Among 11 crystals of the Cu3Au type, we seek a Fermi velocity of 4.475 ×10⁵ m/s, within 0.100 ×10⁵ m/s. Each trial is one PBE calculation in GPAW. Structures: relaxed with PBEsol before the calculations reported here. The table below lists the mean atomic mass of each candidate, known in advance.

| candidate | mean atomic mass (u) |
|---|---|
| Cd3Au | 133.6 |
| Ir3Mo | 168.2 |
| AlCo3 | 50.9 |
| PtRu3 | 124.6 |
| ScPt3 | 157.5 |
| MnPt3 | 160.0 |
| Mn3Pt | 90.0 |
| FePt3 | 160.3 |
| TiZn3 | 61.0 |
| Fe3Pt | 90.7 |
| ZnPt3 | 162.7 |

Guide: in earlier results for crystals of the Cu3Au type, the Fermi velocity is mostly higher where the mean atomic mass is higher. The search begins with Ir3Mo, giving 4.662 ×10⁵ m/s. This is too high, so a crystal with a lower mean atomic mass comes next: FePt3, with a mean atomic mass of 160.3 u. It gives 3.248 ×10⁵ m/s. A straight line through the last two results puts the target at a mean atomic mass of about 167.2 u. Of the crystals left, ZnPt3 comes nearest (162.7 u), and it gives 4.461 ×10⁵ m/s. This crystal meets the tolerance and ends the search.